Matching a required defect formation energy within a set of zinc vacancies in crystals that contain tellurium

We are looking for a defect formation energy of 1.83 eV, within 0.02 eV, among 8 zinc vacancies in crystals that contain tellurium. The defect formation energy is calculated for one crystal at a time, with MACE-MPA-0+D3(BJ) in MACE.

From earlier calculations we already know the outward shift of the neighbours of every candidate:

| candidate | crystal structure | defect | mean outward shift of neighbours (Å) |
|---|---|---|---|
| MgZn3Te4 | I-42m | Zn vacancy (site 2 of 2), cell of 31 atoms | -0.2 |
| Zn6Te2Se3S | P3m1 | Zn vacancy (site 5 of 6), cell of 35 atoms | 0.0 |
| Mg2ZnCdTe4 | P1 | Zn vacancy (site 1 of 2), cell of 31 atoms | -0.1 |
| ZnCd3Te2Se2 | Cmm2 | Zn vacancy, cell of 31 atoms | -0.2 |
| Zn3HgTe2Se2 | Pmm2 | Zn vacancy (site 3 of 3), cell of 31 atoms | -0.2 |
| MgZn2Te3 | P3m1 | Zn vacancy (site 1 of 2), cell of 23 atoms | -0.2 |
| Mg2Zn3CdTe6 | P3m1 | Zn vacancy (site 1 of 3), cell of 35 atoms | -0.1 |
| Zn5Te3S2 | R3m | Zn vacancy (site 2 of 5), cell of 29 atoms | -0.3 |

Earlier results for zinc vacancies in crystals that contain tellurium show that those with a larger outward shift of the neighbours mostly have a higher defect formation energy. We use this to guide the choice.

As a first try we take the Zn vacancy in Mg2Zn3CdTe6. The calculated defect formation energy is 2.17 eV. Too high a result points to a smaller outward shift of the neighbours, and the Zn vacancy in MgZn3Te4, at -0.2 Å, is calculated next, yielding 1.84 eV. So this crystal is the one we were looking for.